### Ta5NbC6 (Pmmm): setting the maximum atomic spin moment by adjusting the share of Ta replaced by Cr

You wanted to know what share of Ta replaced by Cr brings the maximum atomic spin moment of Ta5NbC6 (Pmmm) to 1.11 μB, give or take 0.04 μB. I ran LDA calculations in Quantum ESPRESSO 7.5 to find out. These calculations start from structures relaxed earlier with PBEsol. The set-up only allows runs at 40, 60, 80 and 100 %, so I can't check any intermediate values.

At 60 %, the starting point, the result was 1.67 μB.

Too high, then, though from one point there's no telling which way to go. I therefore did a second run at 80 %, which came out at 1.13 μB. That falls within the tolerance, so no further runs were needed.